We run Quantum ESPRESSO with PBEsol at several values of the share of Ti replaced by Ta until the heat capacity at 300 K of TiB2 (P6/mmm) lies within 0.1 J/(K·mol of atoms) of 15.2 J/(K·mol of atoms). The setup permits runs at 0, 33.3, 66.7 and 100 %. No intermediate or further settings enter the calculation.

We begin with a run at 0 %. It gives 14.5 J/(K·mol of atoms). With the first setting at the edge of the range and its value too low, the search has only one direction to go. It proceeds to 66.7 %, which gives 15.9 J/(K·mol of atoms). From a linear estimate through the last two points, the target lies at about 33 %. At the nearest setting, 33.3 %, we find 15.2 J/(K·mol of atoms). This is close enough to the target of 15.2 J/(K·mol of atoms), and the protocol ends after three runs.

The table that follows gives the complete list of runs, ordered as we perform them.

```
share replaced (%)  isobaric heat capacity at 300 K (J/(K·mol of atoms))
0                                                                   14.5
66.7                                                                15.9
33.3                                                                15.2
```